**Search over biaxial strain in the (001) plane for a given minimum direct gap in NaSrHfNbO6 (F-43m)**

This section looks for the biaxial strain in the (001) plane at which the minimum direct gap of NaSrHfNbO6 (F-43m) is 2.323 eV, within 0.008 eV. All runs use PBEsol in VASP. The accessible settings are limited to 0, +1, +2 and +3 %, and no intermediate values can be run.

A first run at +1 % yields 2.429 eV. Too high so far. With only one run the direction is unknown, so +2 % is tried next and gives 2.373 eV. From a linear estimate through the last two runs, the target lies near +2.9 %. The run at +3 %, the closest available, gives 2.317 eV. Here the result falls within the tolerance, which concludes the search.